This search goes through 11 crystals of three elements, one at a time, until one shows a maximum zone-centre phonon frequency without LO shift of 427.04 cm⁻¹ within 30.00 cm⁻¹. Method: PET-MAD-S 1.6 in UPET. Known volume per atom of the candidates, taken from earlier calculations:

```
candidate  structure  volume per atom (Å³)
Ta3SiGe4       P-43m                  24.0
WMoO6           P4/n                  13.7
TaNbC2        P4/mmm                  11.2
TeSO6            R-3                   9.5
Mg4TeS3         P3m1                  25.1
Ag4AsCl         R-3m                  20.2
Pb2SbI        P4/mmm                  35.2
TiNb5N6        P-6m2                  10.5
GaInBi2         P3m1                  35.3
W3MoSi8         P2/m                  13.3
ZnCdCl4          I-4                  28.4
```

In crystals of three elements, volume per atom is a useful guide, since earlier results mostly pair a larger volume per atom with a lower maximum zone-centre phonon frequency without LO shift. Starting with TeSO6: 815.43 cm⁻¹. Since the value is too high, Ta3SiGe4 is tried next for its larger volume per atom of 24.0 Å³. It gives 301.66 cm⁻¹. Following a straight line through the last two results, a volume per atom of about 20.5 Å³ should fit. Ag4AsCl, with 20.2 Å³, is the nearest remaining and gives 205.56 cm⁻¹. Against the rule of thumb, Ag4AsCl moved the result away from the target. So the volume per atom is not the only factor. Searching on. Since the value is too low, W3MoSi8 is tried next for its smaller volume per atom of 13.3 Å³. It gives 442.47 cm⁻¹. Close enough to 427.04 cm⁻¹, so this crystal is the one looked for.